The task was to find the share of As replaced by P that brought the volume per atom of Al3AgAs2Te2 (P-4m2) to 26.6 Å³, within 0.1 Å³. Calculations were done with HSE06 in the unnamed code. The search was limited to the settings for which runs were possible, namely 0, 25, 50, 75 and 100 %.

The first run, at 50 %, gave 25.9 Å³.
The result fell short of the target. To find the direction, a second run followed at 100 %, which gave 25.2 Å³.
The direction was wrong, so we turned to 0 % on the opposite side. This gave 26.6 Å³.
That result lay close enough to the target of 26.6 Å³, so no further runs were made.